# Selection by effective electron mass from crystals that contain nitrogen

Which of 12 crystals that contain nitrogen has an effective electron mass of 0.36 mₑ, within 0.02 mₑ? Effective electron mass is calculated for one candidate at a time with PBEsol in SIESTA.

The band gap of each candidate is known from earlier calculations:

| candidate | band gap (eV) |
|---|---|
| InBN2 (P3m1) | 0.92 |
| Y2AlGa3N6 (P1) | 2.37 |
| Si3GeSn2N8 (Pm) | 2.11 |
| Y2Sc2AlInN6 (C2) | 0.93 |
| Al7InN8 (P3m1) | 1.55 |
| NaTaN2 (R-3m) | 1.26 |
| Al4GaInN6 (Cm) | 2.43 |
| Sc6AlInN8 (Pmm2) | 0.30 |
| Sc2GaIn2N5 (R3m) | 1.65 |
| SiGeSnN4 (Cm) | 1.08 |
| Mg2SiSnN4 (Ama2) | 0.87 |
| YSc2In3N6 (P3m1) | 1.23 |

For crystals that contain nitrogen, earlier results indicate that the effective electron mass is mostly larger where the band gap is larger. Candidates are selected accordingly. For Sc6AlInN8, the first candidate, the calculation gives 0.23 mₑ. Too low. Next candidate with a larger band gap: InBN2 (0.92 eV), result 0.19 mₑ. The result for InBN2 moved away from the target, contrary to the rule of thumb. Band gap is therefore not the only factor. Since the value is below the target, Sc2GaIn2N5 is chosen for its larger band gap (1.65 eV). Result: 0.43 mₑ. Fitting a straight line to the last two points gives a band gap of about 1.44 eV. Al7InN8, at 1.55 eV, is the nearest match left. It yields 0.53 mₑ. For Al7InN8, the deviation from the target increased despite the trend in band gap. The rule of thumb does not hold in every case. Since the value is above the target, Y2Sc2AlInN6 is chosen for its smaller band gap (0.93 eV). Result: 0.37 mₑ. Search complete: this crystal meets 0.36 mₑ.